# Determination of the share of Ni replaced by Co at which NiH (rock salt) reaches a specified lattice parameter a

This entry records the search for the share of Ni replaced by Co at which the lattice parameter a of NiH (rock salt) reaches 3.7093 Å, within 0.0003 Å. Each run is a PET-OMat-S calculation performed in UPET 0.3.1. Calculations are available only at the following settings: 0, 25, 50, 75 and 100 %.

The initial setting is 100 %, and the corresponding result is 3.6973 Å.

At the extreme setting used first, the value was too low. This leaves only the settings on one side to be tried. The run at 50 % gives 3.7095 Å.

The result is within the tolerance, so no further run is needed. In total, two runs were made.